At which pressure does the band gap of K3AuO (Pm-3m) come to 0.24 eV, within 0.01 eV? This question is answered here with PBEsol calculations in VASP. Only the settings 0, 1.5, 3 and 4.5 GPa were available for the runs.

I started with a run at 0 GPa, which gives 0.47 eV.
Run one used an end setting and came out too high. That leaves settings on one side only. Next is 3 GPa, which gives 0.32 eV.
The last two runs give a straight line that meets the target at roughly 4.6 GPa, and the run at the closest available setting, 4.5 GPa, gives 0.24 eV.
This is close enough to the target of 0.24 eV, so the search ended after three runs.